# The band gap as a criterion for choosing among crystals that contain magnesium

We seek, among 11 crystals that contain magnesium, a crystal whose band gap is 0.9 eV, to within 0.1 eV. Candidates are calculated one after another with PBE in CP2K.

The following table gives the mean nearest-neighbour distance of the candidates. The values come from earlier calculations.

```
candidate  structure  mean nearest-neighbour distance (Å)
LuYMgOs        F-43m                                3.035
MgSc       CsCl type                                3.132
CaMg3H8         Immm                                1.964
MgAg3           Cmmm                                2.895
MgZnSiO4        C2/m                                1.790
MgCuO2          R-3m                                2.137
LaMgScO4        I4mm                                1.991
MgTi2PbO6       I4mm                                1.948
MgGeSn2O6         R3                                2.105
MgZn3O4           Cm                                2.001
MgNi3C         Pm-3m                                2.070
```

Among crystals that contain magnesium, a larger mean nearest-neighbour distance has in earlier results mostly gone together with a smaller band gap. The search draws on this tendency.

We begin with LaMgScO4, which gives 2.6 eV.

The value lies above the target. A larger mean nearest-neighbour distance is called for, and MgAg3, at 2.895 Å, gives 0.0 eV.

This is too low, so a crystal with a smaller mean nearest-neighbour distance comes next. It is MgCuO2, with a mean nearest-neighbour distance of 2.137 Å, and it gives 0.0 eV.

The result falls short of the target. We therefore turn to MgNi3C, whose mean nearest-neighbour distance of 2.070 Å is smaller. Its value is 0.0 eV.

Since the value is too low, the next candidate should have a smaller mean nearest-neighbour distance. For MgZn3O4 (2.001 Å), the result is 1.2 eV.

The rule that guided the search, together with the results obtained, points to a mean nearest-neighbour distance between 2.001 Å and 2.070 Å. No candidate that remains untried has a mean nearest-neighbour distance in this range. The search therefore ends here without a result. Of the crystals computed, MgZn3O4 came closest, with 1.2 eV.